I am looking for a crystal among 13 crystals of space group P4mm whose volume per atom is 18.95 Å³, within 0.60 Å³. Each candidate is calculated in turn with PET-MAD-S 1.6+D3(BJ) in UPET 0.3.1. Here is the mean atomic mass of each candidate, known beforehand.

```
candidate	mean atomic mass (u)
BaSrTi2O6	41.67
CsNa2CuTe2	82.94
Ba2TiSnO6	53.72
Bi2BrClO2	94.22
SrTiO3	36.70
Ba2Cd2BiAsF2	102.67
TiSnO3	42.91
Sr2H2BrCl	48.77
CsNa2CuS2	51.09
Ca2CdSnCl8	49.57
Ba2SnPbCl8	73.68
Ca2CdSnF8	38.60
K2TaNbO6	44.80
```

Earlier results for crystals of space group P4mm show that those with a higher mean atomic mass mostly have a larger volume per atom. This guides the choice of the next candidate.

Starting with TiSnO3, the volume per atom is 13.06 Å³.

Since the value is too low, a higher mean atomic mass is needed. Ba2TiSnO6 has 53.72 u and gives 13.42 Å³.

Too low, so I pick Ba2SnPbCl8, whose mean atomic mass is higher at 73.68 u. Its result is 28.20 Å³.

Summary after three runs: the search found no crystal. With 18.95 Å³ as the target, the search rule and the results in hand place the wanted mean atomic mass between 53.72 u and 73.68 u, and no remaining candidate has a value there. The closest result was 13.42 Å³, for Ba2TiSnO6.